Here the goal is a formation energy of −0.40 eV/atom, to within 0.07 eV/atom, and the candidates are 10 crystals that contain gallium. Using r2SCAN+D4 in the unnamed code, we calculate them one at a time. Previous calculations provide a starting point: the mean nearest-neighbour distance of each candidate, shown here.

```
candidate   structure  mean nearest-neighbour distance (Å)
GaIn2Sb2As       P3m1                                 2.65
Ga5InN6          P3m1                                 1.95
Al3GaAs2P2        P-1                                 2.36
AlGaIn2O6          Cm                                 1.94
GaInCu2O4       P-6m2                                 1.90
AlGaIn2P4          Cm                                 2.40
Ga2O3            C2/m                                 1.86
GaIn3P4          Pmm2                                 2.45
Ga2SeS          P-6m2                                 2.39
Ga2AsP            R3m                                 2.37
```

Past results for crystals that contain gallium point the way, since a larger mean nearest-neighbour distance in these crystals has mostly come with a higher formation energy. We start with Ga2O3, which comes out at −2.14 eV/atom. The value lies below the target. A crystal with a larger mean nearest-neighbour distance should help, so GaIn3P4 (2.45 Å) is next, giving −0.39 eV/atom. This is the crystal we were looking for.